### Target density of states near the Fermi level among crystals that contain gold

The question is which of 9 crystals that contain gold reaches a density of states near the Fermi level of 0.73 states/eV per atom, within 0.01 states/eV per atom. I compute the candidates one by one with PBEsol+SOC in FLEUR. The calculations start from structures previously relaxed with PBEsol.

Below, the candidates are listed with their known mean atomic mass.

```
candidate     structure  mean atomic mass (u)
Ag2AuSb           P-3m1                   134
InAuO            P4/mmm                   109
InAg2Au           P-3m1                   132
AuPt             P4/mmm                   196
Al2Au      antifluorite                    84
LuYAuOs           F-43m                   163
CdAg2Au           P-3m1                   131
ZnAu3        Cu3Au type                   164
InAu3        Cu3Au type                   176
```

I chose candidates with this in mind: among crystals that contain gold, earlier results show that the density of states near the Fermi level is mostly higher where the mean atomic mass is higher.

I start with InAuO, whose density of states near the Fermi level comes out at 0.35 states/eV per atom. That is too low, so I take a crystal with a higher mean atomic mass next: InAu3, with 176 u. It gives 0.32 states/eV per atom. The result for InAu3 moved away from the target, against the rule of thumb, so the mean atomic mass is not all that counts. I continue the search. Since the value is below the target, I choose AuPt, whose mean atomic mass is higher at 196 u. Its result is 0.73 states/eV per atom. It matches the target of 0.73 states/eV per atom, so the search ends with this crystal.